For NiCu3Ag2Sn2 (Pm), runs with PBE in VASP search for the biaxial strain in the (001) plane that brings the mean nearest-neighbour distance to 2.6492 Å, within 0.0005 Å. At settings other than -3.6, -2.4, -1.2 and 0 %, no runs can be done.

The search begins at 0 %, with a result of 2.6578 Å. The value so far is too high. Since stretching a crystal usually moves its atoms apart, the next run moves to -2.4 %, which gives 2.6492 Å. The target of 2.6492 Å is met within the tolerance, and the search is complete after two runs.